**Adjustment of the mean nearest-neighbour distance of KFe2S6 (Fd-3m) through the pressure**

Calculations with MACE-MPA-0, performed in MACE, are used to find the pressure that brings the mean nearest-neighbour distance of KFe2S6 (Fd-3m) to 2.338 Å within 0.003 Å. Only the settings 0, 2, 4 and 8 GPa could be sampled in the runs.

A first run at 0 GPa gives 2.366 Å. Because pressure usually brings the atoms closer together, and the current value is too high, the search was moved to 4 GPa. There, 2.332 Å was obtained. With the target between the values obtained at 0 GPa and 4 GPa, the next run is placed at 2 GPa and gives 2.347 Å. No setting was found within the tolerance. The target, 2.338 Å, falls between the values for the neighbouring settings 2 GPa and 4 GPa, of which 4 GPa comes closest with 2.332 Å. A straight line between them gives the target at approximately 3.2 GPa.